**Finding a wanted Debye temperature among crystals that contain selenium**

Which of 12 crystals that contain selenium has a Debye temperature of 150.91 K, within 6.00 K? Each candidate is calculated in turn. The calculations use PET-MAD-S 1.6 in UPET.

The table below shows the volume per atom for each candidate. These values come from earlier calculations.

| candidate | volume per atom (Å³) |
|---|---|
| Sc4Te3Se (C2/m) | 24.232 |
| Zn2TeSe (P3m1) | 25.628 |
| Pb2SeS3 (Fmm2) | 24.837 |
| Ta2NbWSe8 (P2/m) | 22.147 |
| Zn6Se5S (Cm) | 22.243 |
| CdHg2SnSe4 (Pmmm) | 24.344 |
| CdSe (rock salt) | 22.924 |
| Cd2Hg3Te4Se (C2) | 34.114 |
| Cs2Rb2Se3S3 (Cm) | 34.547 |
| Sr2CdSe2F2 (P-4m2) | 22.389 |
| Mg2ZnSeS2 (Cm) | 22.697 |
| LiAsSe2 (P4/mmm) | 19.645 |

Among crystals that contain selenium, a larger volume per atom mostly goes with a lower Debye temperature. Earlier results show this. The choice of candidate follows from it.

The first candidate is Sc4Te3Se. Its Debye temperature comes out at 285.48 K.

That is too high. The next candidate has a larger volume per atom. It is Cs2Rb2Se3S3, with a volume per atom of 34.547 Å³. It gives 154.13 K.

That is the crystal looked for. No further candidates are needed.